**Crystals of space group Fm-3m: identification of a crystal with a specified density**

Target: a density of 10.1 g/cm³ within 0.6 g/cm³, among 12 crystals of space group Fm-3m. Each candidate was calculated individually with r2SCAN using the unnamed code. The candidates and their known values of mean atomic mass are given in the table below.

```
candidate  mean atomic mass (u)
AlRh7                      93.4
Ta3W                      181.7
CoPt7                     178.1
Cs3AlF6                    54.0
K2InAgCl6                  51.4
Cs2LiLaI6                 117.3
Cs3Sb                     130.1
Ba2TaInO6                  66.6
VMo3                       84.7
InPd6Sn                   109.0
AlPt7                     174.1
Ba2TiSiO6                  44.7
```

Within crystals of space group Fm-3m, earlier results link a higher mean atomic mass to a higher density in most cases. The candidates were chosen on this basis.

The first candidate is CoPt7, with a density of 19.8 g/cm³. Since the value exceeds the target, AlRh7 was taken next because of its lower mean atomic mass of 93.4 u. The result is 11.4 g/cm³. Linear estimate: a mean atomic mass of about 80.3 u. Nearest remaining candidate: VMo3, with 84.7 u. Result: 9.4 g/cm³. The search was stopped after three runs. According to the results so far and the rule used to select candidates, the sought crystal should have a mean atomic mass in the range 84.7 u to 93.4 u. No untried candidate lies in this range, and the closest value obtained was 9.4 g/cm³, for VMo3.